**Finding the biaxial strain in the (0001) plane that gives GaInN2 (P3m1) the wanted density**

The question here is what biaxial strain in the (0001) plane brings the density of GaInN2 (P3m1) to 6.499 g/cm³, to within 0.020 g/cm³. Calculations with PBEsol in Quantum ESPRESSO answer it. For this check, the available settings are -1.2, 0, +1.2 and +2.4 %, so the answer has to come from one of those.

The first calculation, at 0 %, gives 6.608 g/cm³.

The value so far is too high. Since stretching a crystal usually lowers its density, the next run goes to +1.2 %, which gives 6.500 g/cm³.

This one is inside the tolerance, and the search ends with two runs.